The task is to find the biaxial strain in the (001) plane at which Ba2ScNbO6 (P4/mmm) has a strain normal to the plane of -0.576 %, to within 0.100 %. The calculations use MACE-MPA-0 in MACE. Only -1.6, -0.8, +0.8 and +1.6 % can be chosen as settings for a run.

We start at -1.6 % and obtain 1.170 %. The value so far is too high. Since a crystal that is stretched in a plane usually gets thinner across it, the next run uses +0.8 %, which gives -0.538 %. Since this lies within the tolerance, we stop here.